We calculate the volume per atom of 12 crystals of 5 elements one after another, with r2SCAN+D3(BJ) in VASP 6.6.1, until one lands within 0.60 Å³ of 18.51 Å³. For every candidate, the mean atomic mass is known in advance:

```
candidate      structure  mean atomic mass (u)
GaSb3Te2SeS3          Cm                  86.5
NbW3TeSe4S3           Cm                  98.7
CuGeH12N2O6          P-1                  12.4
HgH3CSO3            C2/c                  32.9
AlGaB10As2N10         P1                  20.6
TiNbReWS8           Pmm2                  63.9
Ga3InTe2SeS           Cm                  86.3
GaIn3Te2SeS         P3m1                  97.6
W3MoTe2SeS5           Pm                  95.2
Al3Ga3Sb2As3P       P31m                  65.8
ZrHfTiTe2Se4          Cm                  98.7
HfW2MoSe4S4           Pm                  90.5
```

In crystals of 5 elements, a higher mean atomic mass usually comes with a larger volume per atom, according to earlier results. The search relies on this. The search begins with GaSb3Te2SeS3, whose volume per atom is 26.75 Å³. The value is too high. Next comes TiNbReWS8, with a lower mean atomic mass of 63.9 u, and it gives 18.35 Å³. This crystal meets the target of 18.51 Å³. The search ends after two runs.